Target: a density of 5.37 g/cm³, within 0.10 g/cm³, among 8 crystals of space group P-43m. Method: r2SCAN in VASP 6.6.1, one candidate per run. The table gives the known mean atomic mass of all candidates.

| candidate | mean atomic mass (u) |
|---|---|
| SiGeC4N8 | 18.6 |
| Ga4Bi3Sb | 128.4 |
| Ga4As3P | 66.8 |
| GeSn4C3 | 72.9 |
| Mg3BeSe4 | 49.7 |
| Cu3PSe4 | 67.2 |
| InB3As4 | 55.9 |
| Si4Ge3C | 42.8 |

A guide for the search comes from earlier results for crystals of space group P-43m. Within this group, a higher mean atomic mass mostly goes with a higher density.

Candidate 1 is GeSn4C3, giving 6.40 g/cm³. The value is too high. We move to a lower mean atomic mass and take InB3As4 (55.9 u), which gives 5.41 g/cm³. The deviation is within the tolerance. The crystal sought has therefore been found after two runs.